Which of 12 crystals of space group P-4m2 has an elastic constant C11 of 86.2 GPa, within 4.0 GPa? I calculate the elastic constant C11 candidate by candidate with PBE in VASP 6.6.1. From earlier calculations I already have the volume per atom for every candidate:

| candidate | volume per atom (Å³) |
|---|---|
| YGaP2 | 25.963 |
| InBAs2 | 20.874 |
| Na2LiInP2 | 20.965 |
| AlGaIn2Sb4 | 33.228 |
| AlBAs2 | 18.538 |
| GaAlAs2 | 23.666 |
| Li2MnCoP2 | 13.453 |
| MgHgSe2 | 28.760 |
| GaBAs2 | 18.480 |
| MgZnO2 | 12.270 |
| AlGa3Sb4 | 30.050 |
| HgZnTe2 | 33.031 |

I guide the choice by a trend seen in earlier results for crystals of space group P-4m2: those with a larger volume per atom mostly have a lower elastic constant C11. My first calculation is for GaBAs2. It gives 177.9 GPa. Since the result exceeds the target, I choose HgZnTe2, with a larger volume per atom of 33.031 Å³. It yields 63.5 GPa. Drawing a straight line through the last two results gives a volume per atom of about 30.144 Å³ for the target. Of those left, AlGa3Sb4 is closest, at 30.050 Å³. The result is 86.7 GPa. With this crystal the target is met, and I end the search after three runs.